### The Debye temperature of CaO (rock salt) as a function of the share of O replaced by Se

We seek the share of O replaced by Se at which CaO (rock salt) attains a Debye temperature of 521.73 K, within 20.00 K, using PBEsol calculations in VASP. Calculations are, however, available only at 0, 25, 50, 75 and 100 %, so the answer must be drawn from these settings alone.

Starting at 50 %, one obtains 432.61 K.

To learn how the value responds, a second calculation is carried out at 25 %, the first having come out too low. It yields 519.90 K. This falls within the tolerance, and the search concludes after two runs.